## Finding the pressure at which W2SeS3 (Cm) reaches a target density

Using PBE+D3(BJ) in the unnamed plane-wave code, we search for the pressure at which the density of W2SeS3 (Cm) equals 8.729 g/cm³ within 0.030 g/cm³. The settings you can choose from are 0, 1, 2, 3 and 4 GPa, and nothing in between can be run.

Starting at 0 GPa, we obtain 8.331 g/cm³.
We move to 2 GPa, since the value so far is too low and pressure raises the density. This run gives 8.624 g/cm³.
A linear estimate based on the last two runs points to about 2.7 GPa. We take the nearest available setting, 3 GPa, which gives 8.743 g/cm³.
That is close enough to the target of 8.729 g/cm³, and we stop after three runs.